### Finding the biaxial strain in the (001) plane at which SrFeO2 (P4/mmm) reaches a target volume per atom

This section seeks the biaxial strain in the (001) plane that brings the volume per atom of SrFeO2 (P4/mmm) to 13.11 Å³, within 0.02 Å³. The calculations are done with WC in SIESTA. Within this work, runs are possible at 0, +0.8, +1.6 and +2.4 % and at no other settings.

With +1.6 % as the first setting, the result is 13.24 Å³. It is known that stretching a crystal usually gives it more volume. With the present value too high, the next run therefore uses 0 %, which yields 12.98 Å³. According to a linear estimate from the last two runs, the target lies near +0.80 %. The closest available setting, +0.8 %, gives 13.11 Å³. The tolerance is satisfied at this point, which concludes the search.